# Tuning the band gap of InS (single layer) by biaxial strain in its plane

At which biaxial strain in its plane does the band gap of InS (single layer) equal 1.881 eV, within 0.100 eV? The question is answered by HSE06@PBE calculations in GPAW. These calculations used structures relaxed in advance with PBEsol. Calculations can be carried out only at the following settings: 0, +1.5, +3 and +6 %.

The search begins at 0 %, where the result is 2.761 eV. At the limit of the range the value obtained was higher than required. The search therefore moves inward to +3 %, for which the calculation gives 2.189 eV. A straight line through the last two runs reaches the target at about +4.6 %. The nearest available setting, +6 %, gives 1.635 eV. Between the adjacent settings +3 % and +6 % the calculated value passes the target of 1.881 eV, but neither result is within the tolerance. Interpolating linearly gives an estimated setting of about +4.7 %. The closest result obtained is that for +6 %, 1.635 eV.